Search over biaxial strain in the (100) plane for a target volume per atom in ZnCdSeS (Pmm2)

The aim here is to find the biaxial strain in the (100) plane at which the volume per atom of ZnCdSeS (Pmm2) reaches 25.18 Å³ within 0.05 Å³, using MACE-MPA-0 calculations in MACE 0.3.16. Runs are available at 0, +0.75, +1.5 and +2.25 % and at no other settings, which means the setting in question can only be one of these.

At 0 %, the first value obtained is 24.84 Å³.

It is known that stretching a crystal usually gives it more volume. With the current value too low, this pointed the search toward +1.5 %, and the run there gave 25.31 Å³.

Drawing a straight line through the two most recent points puts the target at roughly +1.09 %, and the run at +0.75 %, the nearest available setting, yields 25.07 Å³.

Here the search stops short of success: the target 25.18 Å³ lies between the results for +0.75 % and +1.5 %, with no setting in between, and neither result is within the tolerance. The closer one is +0.75 %, at 25.07 Å³, and linear interpolation suggests about +1.09 %.